This search goes through 12 crystals that contain titanium looking for a density of states near the Fermi level of 0.75 states/eV per atom, within 0.02 states/eV per atom. We run PBE in VASP 6.6.1 on one candidate at a time. We already have the volume per atom for all candidates from earlier work, as follows.

| candidate | structure | volume per atom (Å³) |
|---|---|---|
| TiRuCN | R3m | 10.213 |
| HfTiSnN3 | P3m1 | 13.620 |
| Ti3Ta | Fm-3m | 17.385 |
| TiWMoC2 | R3m | 11.748 |
| Ti2SiGe | Pmmm | 15.456 |
| TiZn2Ni2Au | P4mm | 13.885 |
| TiPt3Si3Ge | Pm | 15.966 |
| TiMnCo2 | Heusler | 12.440 |
| TiRu2W | P4/mmm | 14.705 |
| TiTaAg2 | P2/m | 17.542 |
| ZrTiTaN3 | P3m1 | 10.842 |
| TiGa3N4 | Pm-3m | 9.961 |

Earlier results for crystals that contain titanium show that those with a larger volume per atom mostly have a higher density of states near the Fermi level. We use this to guide the choice. The first candidate is Ti3Ta, and it gives 1.99 states/eV per atom. The value is too high, so we went for TiGa3N4, which has a smaller volume per atom of 9.961 Å³. It gives 0.28 states/eV per atom. Drawing a straight line through the two latest results, the target should sit at a volume per atom of roughly 12.002 Å³. Among those left, TiWMoC2 is nearest at 11.748 Å³. Its result is 0.69 states/eV per atom. Going by a linear estimate from the last two results, the target lies at a volume per atom of about 12.010 Å³. The best match left is TiMnCo2 at 12.440 Å³, giving 0.49 states/eV per atom. For TiMnCo2 the result moved away from the target, which shows that the volume per atom alone does not settle it. The search continues. To bring the value up to the target, we chose a crystal with a larger volume per atom, namely TiZn2Ni2Au at 13.885 Å³. The result is 0.76 states/eV per atom. So this is the crystal we were looking for, and the search ends after five runs.